# The pressure at which CaAl2SnO6 (R32) reaches a chosen lattice parameter c

At which pressure does CaAl2SnO6 (R32) have a lattice parameter c of 12.5703 Å, within 0.0200 Å? To find out, we run rigid-ion Morse calculations in LAMMPS 22 Jul 2025 at several settings. Here the available settings are 0, 5, 10 and 15 GPa, and results exist for no others.

A first calculation at 0 GPa yields 12.8475 Å.

The result up to now is too high. It is known that pressure usually shortens the lattice parameters, so the setting should be changed in that sense, and we therefore try 5 GPa, obtaining 12.7029 Å.

Drawing a straight line through the last two results, we expect the target near 9.6 GPa. We therefore run at 10 GPa, the closest available setting, and obtain 12.5769 Å.

With this result inside the tolerance, the search is finished.